A crystal with a target formation energy among crystals that contain hafnium

The question is which of 10 crystals that contain hafnium has a formation energy of -1.158 eV/atom, within 0.080 eV/atom. The formation energy is calculated with SevenNet-0 in SevenNet, one candidate at a time. Each candidate's mean atomic mass is known beforehand and listed here.

\begin{tabular}{lr}
\hline
candidate & mean atomic mass (u) \\
\hline
HfPb3F10 (Pmmm) & 70.72 \\
Hf2Ti2VN5 (R3m) & 57.37 \\
ZrHf2Si4SnO16 (P-4m2) & 38.97 \\
HfCoNiSi2 (C2) & 70.46 \\
Sr2HfTiO6 (Fm-3m) & 49.76 \\
BaNaHfBiO6 (P4/nmm) & 64.38 \\
SrHfTiPbO6 (I-4) & 61.72 \\
HfVN2 (P-6m2) & 64.36 \\
CaHfO3 (cubic perovskite) & 53.31 \\
HfTaCN (P4/mmm) & 96.36 \\
\hline
\end{tabular}

Earlier results for crystals that contain hafnium point to a rule that holds for most of them: a higher mean atomic mass goes with a higher formation energy. The candidates were picked on that basis.

1. The first candidate is BaNaHfBiO6, with a formation energy of -2.259 eV/atom.
2. Below the target. HfPb3F10 has a higher mean atomic mass, 70.72 u, and gives -2.784 eV/atom.
3. Contrary to expectation from mean atomic mass, the result for HfPb3F10 lies further from the target. The search continues with another candidate. Since the value is too low, the next choice is HfTaCN, whose mean atomic mass is higher at 96.36 u. The result is -1.202 eV/atom.

This is the crystal in question. The search is finished after three runs.